### Dependence of the density of YAlNi (P-62m) on share of Ni replaced by Pd

This search determines the share of Ni replaced by Pd that brings the density of YAlNi (P-62m) to 6.2 g/cm³ (tolerance 0.1 g/cm³). Each run is an r2SCAN+rVV10 calculation in VASP 6.6.1. Runs are available only at 0, 33.3, 66.7 and 100 %.

We begin at 0 % and obtain 5.4 g/cm³. With the first run at an end of the range and its result too low, the remaining candidates lie on one side. 33.3 % is run next and gives 5.7 g/cm³.

A linear estimate from the last two runs puts the target near 89 %. The closest setting available is 100 %, and it yields 6.2 g/cm³. This meets the target of 6.2 g/cm³ within the allowed deviation. No further runs are needed.

All runs are collected in the following table, in the order of calculation.

| share replaced (%) | density (g/cm³) |
|---|---|
| 0 | 5.4 |
| 33.3 | 5.7 |
| 100 | 6.2 |